**Searching crystals of space group C2/m for a given mean nearest-neighbour distance**

The aim is to find, among 9 crystals of space group C2/m, a crystal whose mean nearest-neighbour distance is 2.472 Å, to within 0.020 Å. Candidates are calculated one after the other using PBE+D3(BJ) in GPAW. The mean atomic mass of each candidate is already known and listed below.

| candidate | mean atomic mass (u) |
|---|---|
| ZrHf2Se6 | 102.45 |
| PtSnSe2S2 | 89.31 |
| Bi4AsTe4I | 154.81 |
| Sb2As2Te3S3 | 87.23 |
| Bi4AsTe4Cl | 145.67 |
| Bi4AsTe4Br | 150.11 |
| SbSeS | 77.60 |
| ZrTiTe4 | 108.25 |
| MoSeS | 68.99 |

Earlier results for crystals of space group C2/m show that those with a higher mean atomic mass mostly have a larger mean nearest-neighbour distance, which helps guide the choice. The first candidate is Sb2As2Te3S3, and its mean nearest-neighbour distance comes out as 2.653 Å. That is above the target. Next comes MoSeS, with a lower mean atomic mass of 68.99 u, and it gives 2.439 Å. Drawing a straight line through the two latest results, the target should lie near a mean atomic mass of 71.80 u. The closest remaining candidate is SbSeS (77.60 u), which yields 2.459 Å. This crystal is within the tolerance, and the search is complete.